Using GPAW with PBEsol, we search for the biaxial strain in the (001) plane at which the maximum atomic spin moment of BaNi3O4 (Cmmm) equals 0.510 μB within 0.020 μB. Calculations are possible at -4.5, -3, -1.5 and 0 %, but not at any setting in between.

At 0 %, the first calculation gives 0.748 μB. At the extreme setting the value is too high. With no setting further out to try, the search has to continue on the opposite side, and −1.5 % is the next candidate. Its result is 0.653 μB.

The last step went in the right direction but not far enough, so the next run is at −4.5 %. It gives 0.280 μB. A linear estimate from the last two runs puts the target at about −2.7 %. The nearest setting we can use is −3 %, giving 0.497 μB. As this falls within the tolerance, we stop the search, having made four runs in total.

The following table gathers the runs described above, listed in the order they were done.

```json
[
  {"strain (%)": 0, "max. spin moment of an atom (μB)": 0.748},
  {"strain (%)": -1.5, "max. spin moment of an atom (μB)": 0.653},
  {"strain (%)": -4.5, "max. spin moment of an atom (μB)": 0.280},
  {"strain (%)": -3, "max. spin moment of an atom (μB)": 0.497}
]
```